### GeSn (zinc blende) and biaxial strain in the (001) plane: a step-by-step search for a wanted mean nearest-neighbour distance

Suppose we want the mean nearest-neighbour distance of GeSn (zinc blende) to be 2.6798 Å, within 0.0030 Å. At which biaxial strain in the (001) plane does this happen? We find out through calculations with r2SCAN, run in GPAW. Only -3, -1.5, 0, +1.5 and +3 % are available as settings for the runs, and any answer must be chosen from among them.

Our first calculation, at 0 %, yields 2.6497 Å. With a value that is too low, we can use what physics tells us to pick the next setting. In this case stretching a crystal usually moves its atoms apart, which points toward +3 %, and that setting gives 2.6808 Å. That result is close enough to the target, 2.6798 Å, and the search ends after two runs.